# Among crystals of space group Pm-3: a crystal with a specified longitudinal speed of sound

Target: a longitudinal speed of sound of 5.07 km/s, within 0.06 km/s, among 9 crystals of space group Pm-3. Each candidate is calculated in turn using PET-MAD-S 1.6 in UPET 0.3.1. The mean nearest-neighbour distance of each candidate, from earlier calculations, is listed below.

```
candidate	mean nearest-neighbour distance (Å)
Nb6SnPb	2.7244
AlMo6Ge	2.5360
Nb6AlIn	2.6587
IrMo7	2.5454
AlIrMo6	2.4965
PtIrMo6	2.5478
IrW7	2.5727
AlGaMo6	2.5425
Al7Mo	2.5384
```

Earlier results suggest that, within crystals of space group Pm-3, the longitudinal speed of sound is mostly lower where the mean nearest-neighbour distance is larger. This informs the next choice.

1. The first candidate is IrMo7, with a longitudinal speed of sound of 5.48 km/s.
2. The last result is too high, so a crystal with a larger mean nearest-neighbour distance comes next: IrW7, at 2.5727 Å. It gives 4.66 km/s.
3. Drawing a straight line through the last two points gives a mean nearest-neighbour distance of roughly 2.5591 Å. Nearest among the rest is PtIrMo6 (2.5478 Å), yielding 4.89 km/s.

Search closed without a match. On the results so far and the rule guiding the search, the wanted crystal should have a mean nearest-neighbour distance between 2.5454 Å and 2.5478 Å, but none of the untried candidates falls within that range. The nearest result was that of PtIrMo6, at 4.89 km/s.